### Thickness of a hydrogen-capped film with (10-10) faces required for a specified band gap in Si (P6_3/mmc)

The task is to determine the thickness of a hydrogen-capped film with (10-10) faces that brings the band gap of Si (P6_3/mmc) to 0.516 eV within 0.020 eV. All runs use PBEsol in GPAW. Structural relaxation was done separately, with PBE, prior to these calculations. The set of permitted settings is 6.7, 10, 13.3 and 16.7 Å. Runs outside this set are not possible.

The first run, at 10 Å, gives 0.727 eV. This is above the target. One run does not show which direction to go, so a second run is made at 6.7 Å. It gives 0.976 eV. The last step went in the wrong direction. The next run is at 16.7 Å, on the other side. It gives 0.525 eV. The target of 0.516 eV is met within tolerance, and the search stops here.